Among 15 crystals of two elements, one with a bulk modulus of 99.09 GPa ± 7.00 GPa is sought. Each candidate is calculated in turn, using PET-OMat-S in UPET 0.3.1. The table below lists the volume per atom of every candidate, taken from earlier calculations.

```
candidate,volume per atom (Å³)
SrLi4 (P6_3/mmc),27.30
LiAg2 (P-3m1),16.89
Zn7Cu3 (C2),13.59
Hg6Mo (Fm-3m),22.98
Co2P (antifluorite),11.41
La2Ag17 (R-3m),20.36
LiMg (CsCl type),20.05
SiO2 (C2),17.51
CrN (I4/mmm),8.79
Al2Au (CdI2 type),17.13
Ge4C (C2/m),18.53
Ta2B (CdI2 type),14.57
AgMo (P4/mmm),16.35
Pd3Ir (P-3m1),15.04
BeSe (wurtzite),17.39
```

Guide for the choice: in earlier results on crystals of two elements, those with a larger volume per atom mostly had a lower bulk modulus.

Starting with Hg6Mo, the calculation gives 75.26 GPa. That is too low. Next comes a crystal with a smaller volume per atom: La2Ag17, at 20.36 Å³. It gives 74.93 GPa. Against the rule of thumb, La2Ag17 lies further from the target. So volume per atom does not decide alone. The search goes on. Since the value falls short of the target, the next candidate has a smaller volume per atom. This is Ge4C (18.53 Å³), which yields 81.07 GPa. By a linear estimate from the last two results, the target lies at about 13.16 Å³ in volume per atom. Next is Zn7Cu3 (13.59 Å³): 99.02 GPa. With a target of 99.09 GPa, this crystal meets the criterion, and no further crystals are needed.